### Finding the pressure at which ScAlO3 (R3c) has the desired lattice parameter a

This search concerns ScAlO3 (R3c): which pressure brings its lattice parameter a to 5.057 Å, within 0.002 Å? Each run is a calculation with PBEsol in GPAW. Runs may be made at 0, 2.5, 5 and 7.5 GPa. No other settings are possible.

A first run is made at 5 GPa. It gives 5.043 Å. As pressure usually shortens the lattice parameters, and the present result is too low, the setting 0 GPa lies on the appropriate side. Its run gives 5.073 Å. By a linear estimate from the last two runs, the target lies near 2.7 GPa. The closest available setting, 2.5 GPa, gives 5.057 Å. This is within the tolerance, and the search ends here.